Calculations with UPET at the PET-OMAD-S level were carried out candidate by candidate to find which of 12 crystals of space group R3m has a bulk modulus of 107.48 GPa within 7.00 GPa.

Earlier calculations provide the mean nearest-neighbour distance for every candidate, as summarized below.

```
candidate,mean nearest-neighbour distance (Å)
ScGaAsP,2.43
TiNbN2,1.98
Ga3InSb3As,2.58
Y2ScGaN4,2.29
AuSbTeSe,2.83
Si4GeCN8,1.68
Cd8Te3Se4S,2.64
Si7Sn,2.37
Ge2SnPb2,2.70
ZrHfAl4C5,2.08
CdHg4S5,2.54
Ge4SeS7,2.42
```

The choice among the candidates is guided by earlier results for crystals of space group R3m, in which a larger mean nearest-neighbour distance mostly came with a lower bulk modulus.

We began with Ge2SnPb2, whose bulk modulus comes out as 39.05 GPa. The value lies below the target, and the next candidate, Ge4SeS7, has a smaller mean nearest-neighbour distance of 2.42 Å. It yields 55.55 GPa. Since the result falls short of the target, we moved to a smaller mean nearest-neighbour distance and calculated ZrHfAl4C5 (2.08 Å), obtaining 186.42 GPa. On a linear estimate from the two most recent results, the target corresponds to a mean nearest-neighbour distance near 2.29 Å. The closest remaining candidate is Y2ScGaN4, at 2.29 Å. Its result is 179.06 GPa. As the result is too high, Si7Sn was taken next because of its larger mean nearest-neighbour distance, 2.37 Å, and it gives 78.41 GPa. The search therefore concludes without finding a suitable crystal. According to the guiding rule and the values obtained so far, the mean nearest-neighbour distance of the wanted crystal should lie between 2.29 Å and 2.37 Å, but every untried candidate lies outside this window. The nearest value, 78.41 GPa, was found for Si7Sn.